**Shear strain between [0001] and [11-20] and the band gap of AlPO4 (P3_221)**

This section determines the shear strain between [0001] and [11-20] at which AlPO4 (P3_221) has a band gap of 7.382 eV, within 0.007 eV, using HSE06@PBE in GPAW. Structural relaxation preceded the calculations and was done with PBE. At present, runs can be set up at 0, +2.25, +4.5 and +6.75 % only.

At 0 %, the first run gives 7.459 eV. A value that is too high, from a first run at an extreme setting, leaves settings on one side only. Next in line was +2.25 %, which gave 7.439 eV.

The last two runs, joined by a straight line, point to about +8.7 %. Taking the nearest setting, +6.75 %, gives 7.317 eV. From a linear estimate through the last two runs, the target lies at about +4.4 %. The closest setting, +4.5 %, gives 7.380 eV. Since the result falls within the tolerance of the target, the search ends.